Which of 9 chlorine-doped crystals has a substitution energy of 2.31 eV, within 0.10 eV? We calculate the substitution energy one candidate at a time with SevenNet-0 in SevenNet.

Earlier calculations already provide the distance to the site's neighbours for every candidate, listed here.

```json
[
  {"candidate": "ZrHf2NbN4", "crystal structure": "Cmmm", "defect": "Cl-doped, cell of 32 atoms", "mean distance to neighbours (Å)": 2.49},
  {"candidate": "Th3YP8", "crystal structure": "Pm", "defect": "Cl-doped, cell of 24 atoms", "mean distance to neighbours (Å)": 3.17},
  {"candidate": "TaNbO5", "crystal structure": "Pmc2_1", "defect": "Cl-doped, cell of 28 atoms", "mean distance to neighbours (Å)": 2.64},
  {"candidate": "Be3CuO4", "crystal structure": "Amm2", "defect": "Cl-doped, cell of 32 atoms", "mean distance to neighbours (Å)": 2.15},
  {"candidate": "MgZnO2", "crystal structure": "R-3m", "defect": "Cl-doped, cell of 28 atoms", "mean distance to neighbours (Å)": 2.42},
  {"candidate": "YScSiO5", "crystal structure": "C2", "defect": "Cl-doped, cell of 32 atoms", "mean distance to neighbours (Å)": 2.09},
  {"candidate": "Ba2SrZr2SnO9", "crystal structure": "Cmmm", "defect": "Cl-doped, cell of 30 atoms", "mean distance to neighbours (Å)": 2.49},
  {"candidate": "LuScAl2O6", "crystal structure": "P-3m1", "defect": "Cl-doped, cell of 30 atoms", "mean distance to neighbours (Å)": 2.19},
  {"candidate": "SrSnO3", "crystal structure": "Imma", "defect": "Cl-doped, cell of 40 atoms", "mean distance to neighbours (Å)": 2.48}
]
```

The choice is guided by earlier results for chlorine-doped crystals: where the distance to the site's neighbours is larger, the substitution energy is mostly lower. The first candidate is Cl-doped MgZnO2, and its substitution energy comes out as 4.20 eV. To bring the value down, the next candidate has a larger distance to the site's neighbours. This is Cl-doped TaNbO5 at 2.64 Å, giving 2.32 eV. That meets the target of 2.31 eV within the tolerance. The search ends here, after two runs.